Goal: find the share of K replaced by Na at which the reflectance at 589 nm of KHS (Pmc2_1) reaches 4.17 %, within 0.04 %. We run TASK calculations in VASP 6.6.1. The structures come from an earlier relaxation with PBEsol, a different method from the one used here. The only settings we can calculate are 0, 25, 75 and 100 %.

Starting point 75 %. Result: 4.03 %. Below target, direction unknown. Second run at 25 %: 3.56 %.

A straight line through the last two runs reaches the target at about 90 %. The nearest available setting is 100 %, and it gives 4.25 %. The search ends here without a setting that fits. Results for 75 % and 100 % lie on either side of 4.17 %, and neither is close enough. Of the two, 100 % is closest, giving 4.25 %. Interpolating linearly between them gives about 91 %.